Target: a lattice parameter c of 15.10 Å for VCoB2 (I-4m2), to within 0.01 Å. Variable: pressure. Calculations: PET-MAD-S 1.6, UPET 0.3.1. Calculations are available only at 0, 2.5, 5 and 7.5 GPa.

Starting at 2.5 GPa, the value obtained is 15.06 Å.

The result is too low. The next setting, 0 GPa, was taken on the side indicated by the fact that pressure usually shortens the lattice parameters. It gave 15.10 Å. This meets the target: at 0 GPa, the value is 15.10 Å. The search took two runs.